Out of 13 crystals of space group Cmmm, the aim was to find one with a Debye temperature of 259 K, allowing 10 K. Candidates were calculated one after another with SevenNet-l3i5 in SevenNet. Before any runs were made, the mean atomic mass of every candidate was available, and the table listed it.

| candidate | mean atomic mass (u) |
|---|---|
| AlCu2Pt | 87.3 |
| LuTaO4 | 70.0 |
| LaNi2Pt3 | 140.3 |
| Mg2ZnSnO4 | 37.1 |
| Hg4TeSe3 | 145.9 |
| IrRuO4 | 59.5 |
| Ba3Nb2SnO9 | 57.4 |
| TiMnGa2 | 60.6 |
| Sc2GaInN4 | 41.3 |
| Zr2TiSiO8 | 32.2 |
| Ta3NbC4 | 85.5 |
| ZnCd3F8 | 46.2 |
| Mn2InB2 | 49.3 |

Earlier data on crystals of space group Cmmm showed a higher mean atomic mass mostly paired with a lower Debye temperature. The next candidate was chosen with this in mind.

We began with Zr2TiSiO8 and obtained 693 K.

Being too high, the result led to the choice of LaNi2Pt3, a crystal with a higher mean atomic mass of 140.3 u, which yielded 265 K.

At 265 K, the result for LaNi2Pt3 met the target, and two runs had been needed in all.